Which of the crystals that contain iron has the wanted density

Calculations with PBE in VASP are used to find which of 12 crystals that contain iron reaches a density of 8.086 g/cm³, within 0.100 g/cm³. We go through the candidates one by one.

The mean atomic mass is already known for every candidate. It is listed below.

```
candidate     structure  mean atomic mass (u)
Fe3Mo3GeSn           Pm                    81
FeB                Pnma                    33
Fe2Pd9Pt         P4/mmm                   105
FeMo7             Im-3m                    91
Ga2Fe3Co3Ni2       P4mm                    60
MnFe2CoNi2         P2/m                    57
LuFe2O4            C2/m                    50
FeNi3              Pmmn                    58
MnFeCo6          P4/mmm                    58
FeTe2              Pnnm                   104
Fe2CoNiB4            Pm                    34
FeCo2NiB4            Pm                    34
```

A trend from earlier results guides the choice. Among crystals that contain iron, those whose mean atomic mass is higher mostly have a density that is higher.

Our first calculation is for FeMo7. The density is 9.874 g/cm³. The value is above the target. We therefore choose MnFeCo6, which has a lower mean atomic mass of 58 u, and obtain 8.739 g/cm³. Too high. To bring the value down, we move to a lower mean atomic mass. The next candidate is LuFe2O4 with 50 u, and it gives 6.829 g/cm³. The last two results define a straight line. It reaches the target at a mean atomic mass of roughly 55 u, so we take MnFe2CoNi2, with 57 u. The result is 8.119 g/cm³. This crystal meets the target of 8.086 g/cm³. The search took four runs.